**Screening of crystals that contain scandium for a given effective hole mass**

From a set of 9 crystals that contain scandium, a crystal with an effective hole mass of 0.642 mₑ, within 0.050 mₑ, is to be found. For this, r2SCAN+rVV10 calculations in VASP 6.6.1 are carried out on one candidate after another. Prior to these calculations, the structures had been relaxed with PBEsol.

The table below lists the band gap of each candidate, as obtained in earlier calculations.

| candidate | structure | band gap (eV) |
|---|---|---|
| Y2Sc2AlN5 | R3m | 0.487 |
| LaYSc2O6 | P-3m1 | 3.713 |
| YScN2 | P3m1 | 0.329 |
| ScTaGe2O6 | Pmm2 | 1.854 |
| YSc3B2N6 | Cm | 2.404 |
| ScInSe3 | P6_3/mmc | 0.567 |
| Y2ScGaN4 | R3m | 0.947 |
| Y2ScAlN4 | R3m | 0.605 |
| LaScAl2O6 | Imm2 | 4.231 |

Earlier results show a trend for crystals that contain scandium: those with a larger band gap mostly have a larger effective hole mass. Candidates are chosen with this in mind. The search starts with Y2ScAlN4, for which the calculation gives 0.433 mₑ. This is below the target, so a crystal with a larger band gap is taken next. The choice is Y2ScGaN4, whose band gap is 0.947 eV, and it gives 0.648 mₑ. This lies within the tolerance, and the crystal is accordingly the one being looked for.